To find the biaxial strain in the (10-10) plane that brings the minimum direct gap of WS2 (R3m) to 2.037 eV (within 0.009 eV), I ran a series of SCAN calculations in GPAW 26.7.0. All geometries had been relaxed with PBE+D3(BJ) before I ran these calculations. Runs are only possible at -2, -1, 0, +1 and +2 %, so I'll stick to those.

At 0 % the first calculation gives 1.960 eV. That is too low, and one run doesn't tell me which way to go, so I made a second run at +2 %. It gives 1.852 eV. From a linear estimate on the last two runs, the target should be at about −1.4 %. I went with −1 %, the nearest option, and it gives 1.997 eV. A straight line through the last two runs reaches the target at about −1.8 %. The nearest setting I can use is −2 %, which gives 2.032 eV. Since this is within the tolerance, I ended the search here.

I've put every run from above into the table below, in chronological order.

| strain (%) | minimum direct gap (eV) |
|---|---|
| 0 | 1.960 |
| 2 | 1.852 |
| −1 | 1.997 |
| −2 | 2.032 |